At which biaxial strain in the (0001) plane does the strain normal to the plane of GeSb2Te4 (R-3m) reach -1.2 %, to within 0.3 %? We answer this with PBEsol calculations in the unnamed code. We can run the calculations at -2.4, -1.2, +1.2 and +2.4 %, and at no other settings.

Our first run is at -1.2 %. It yields 1.4 %. Because a crystal that is stretched in a plane usually gets thinner across it, a value that is too high calls for +2.4 % next. This run gives -3.4 %.

From the last two runs, a linear estimate places the target at about +0.7 %. At +1.2 %, the nearest available setting, we obtain -1.4 %. This result is close enough to -1.2 %, so we stop here.